## The minimum direct gap of WMoS4 (single layer) as a function of biaxial strain in its plane

For WMoS4 (single layer), the biaxial strain in its plane is sought at which the minimum direct gap equals 2.43 eV within a tolerance of 0.02 eV. The minimum direct gap is calculated with HSE06 using Quantum ESPRESSO 7.5. The geometries were not optimized with the present method. They had been relaxed with LDA in advance. Calculations are available only at 0, +0.75, +1.5 and +2.25 %.

A first calculation at +2.25 % yields 2.11 eV. A value that is too low at the very edge of the range leaves only one direction open. Accordingly, +0.75 % is tried next, with a result of 2.31 eV. A straight line through the two most recent results suggests the target near -0.15 %. The closest available setting is at 0 %, and there the value is 2.42 eV. The value is thus close enough to the target of 2.43 eV, and the search concludes.